Which of 11 crystals of space group R3m that contain sulfur has a band gap of 1.61 eV, within 0.09 eV? The band gap is calculated with PBE in Quantum ESPRESSO 7.5, one candidate at a time. Before the calculations, each structure was relaxed with PBEsol. Listed below: the known mean atomic mass of all candidates.

```
candidate,mean atomic mass (u)
Hg3PbS4,117.2
Zn4CdS5,53.4
HgPbSeS,129.7
Cd7Se2S5,78.9
Mg2SeS,39.9
Zn5SeS4,53.4
Hg2SeS,128.1
Hg5Te4S,154.5
Hg7Se2S5,123.0
Na2Li2SO,18.0
CdHgTeS,118.2
```

For crystals of space group R3m that contain sulfur, a higher mean atomic mass has mostly gone with a smaller band gap in earlier results. The choice is guided by that.

1. With Hg2SeS as the starting point, the result is 0.00 eV.
2. That is too low, so a crystal with a lower mean atomic mass is next: Zn4CdS5, whose mean atomic mass is 53.4 u. It gives 1.66 eV.

That matches the target of 1.61 eV, so this is the crystal the search was looking for. Total: two runs.